Finding the biaxial strain in the (0001) plane that gives LaLuO3 (P3m1) a chosen volume per atom

For LaLuO3 (P3m1), the goal is a volume per atom of 14.57 Å³, with a tolerance of 0.02 Å³. The setting to vary is the biaxial strain in the (0001) plane, and each run is a MACE-MPA-0 calculation in MACE. The available runs cover -0.75, 0, +0.75 and +1.5 % and nothing in between.

The search opens at +0.75 %, where the result is 14.78 Å³.

It is known that stretching a crystal usually gives it more volume. With the current value too high, the search moves to 0 % and obtains 14.67 Å³.

The last two results, joined by a straight line, suggest about -0.68 %. At -0.75 %, the nearest setting on offer, the value is 14.56 Å³.

With the target reached within the tolerance, no further runs are needed. In total the search took three runs.